# Step by step: matching a target minimum direct gap among crystals that contain chlorine

We have 9 crystals that contain chlorine, and we want to find one with a minimum direct gap of 3.062 eV, within 0.080 eV. The minimum direct gap is calculated with LDA in Quantum ESPRESSO, one candidate at a time. The crystal structures used here were relaxed beforehand with a different method, rev-vdW-DF2. For each candidate, the mean atomic mass is already available. The table below lists it.

<table>
<tr><th>candidate</th><th>structure</th><th>mean atomic mass (u)</th></tr>
<tr><td>PtBrCl</td><td>Cc</td><td>103.48</td></tr>
<tr><td>Ga2PCl</td><td>R3m</td><td>51.47</td></tr>
<tr><td>KInBrCl</td><td>Amm2</td><td>67.32</td></tr>
<tr><td>In2ICl</td><td>Amm2</td><td>98.00</td></tr>
<tr><td>CdPtCl6</td><td>R-3m</td><td>65.02</td></tr>
<tr><td>SrGeCl4</td><td>P4/nmm</td><td>50.34</td></tr>
<tr><td>CaPbCl4</td><td>P4/nmm</td><td>64.85</td></tr>
<tr><td>BaSnPCl</td><td>R3m</td><td>80.62</td></tr>
<tr><td>In2NCl</td><td>Pmn2_1</td><td>69.77</td></tr>
</table>

Let us use what is already known about crystals that contain chlorine. For these crystals, earlier results show that a higher mean atomic mass mostly comes with a smaller minimum direct gap, and this helps us decide which candidate to try. Our first choice is In2NCl, and the calculation gives 0.933 eV. Too low, so next comes SrGeCl4 with a lower mean atomic mass of 50.34 u, giving 3.024 eV. This matches the target of 3.062 eV, so this crystal is the one we were looking for. The search took two runs.